Searching crystals that contain arsenic for a given formation energy

I look among 10 crystals that contain arsenic for one with a formation energy of -0.32 eV/atom, within 0.01 eV/atom. Each candidate is calculated separately with PBEsol in VASP. For each candidate I already have the mean atomic mass, shown in the table below.

\begin{tabular}{lr}
\hline
candidate & mean atomic mass (u) \\
\hline
AlGaIn2SbAs3 (Pmm2) & 84.11 \\
Ga6AsP2N3 (P3m1) & 49.77 \\
Al3AsP2 (Cm) & 36.30 \\
LiAsSe2 (Cc) & 59.95 \\
WMoSbAsP2 (Cm) & 89.74 \\
Al3Ga3AsP5 (Cm) & 43.33 \\
Cs5Cd2As3 (I4/mmm) & 111.41 \\
Zr2AuAsO6 (P4/mmm) & 55.03 \\
Fe4AsP (P4mm) & 54.88 \\
Al3InAsP3 (Cm) & 45.45 \\
\hline
\end{tabular}

Among crystals that contain arsenic, earlier results show that a higher mean atomic mass mostly comes with a higher formation energy. So I use the mean atomic mass to decide which candidate to try.

I start with Al3InAsP3. The calculation gives -0.44 eV/atom. This is too low, so I take a crystal with a higher mean atomic mass next: Fe4AsP, whose mean atomic mass is 54.88 u. It gives -0.32 eV/atom. This is the crystal I was after, which ends the search.